Selecting crystals that contain arsenic by their band gap

The aim was to find which of 11 crystals that contain arsenic has a band gap of 1.926 eV, within 0.070 eV. Candidates were calculated one after another using PBE+D3(BJ) in CP2K 2026.2. Structural relaxation was carried out earlier with a separate method, PBEsol. The following table lists the mean atomic mass, which is known for every candidate.

```
candidate,structure,mean atomic mass (u)
AlGa2As3,Imm2,65.20
Al2AsP,Pmc2_1,39.96
B4SbAs2P,P-42m,43.23
BaCu2As2,I4/mmm,82.85
AlGa4SbAsP3,Cm,59.55
Zn2As2O7,C2/m,35.69
Al2SbAs,Cm,62.66
Al4GaAs2P3,P1,42.04
Al5As2P3,Cm,37.77
AlGa2SbAs2,P3m1,73.01
Mg6AsP3,R-3m,31.37
```

For crystals that contain arsenic, earlier results indicate that the band gap is mostly smaller where the mean atomic mass is higher. The choice of candidates follows this trend.

We started with Al2AsP, which gave 1.729 eV. With the result below the target, we turned to Zn2As2O7, whose mean atomic mass of 35.69 u is lower. It yielded 1.934 eV. It is therefore the crystal that was looked for. The search required two runs.